To find the biaxial strain in the (100) plane at which TaWMo2P4 (Cm) has a strain normal to the plane of 1.105 % (within 0.100 %), I ran a series of PBE calculations with VASP 6.6.1. We can run the calculation at -2, -1, +1 and +2 % and at no other setting.

The search begins at -1 %, which gives 0.546 %. The value so far is too low, and since a crystal that is stretched in a plane usually gets thinner across it, the next setting to try is -2 %, which gives 1.111 %. That is within the tolerance of the target, so the search stops here. Interpolated from the runs, exactly 1.105 % corresponds to around -1.99 %.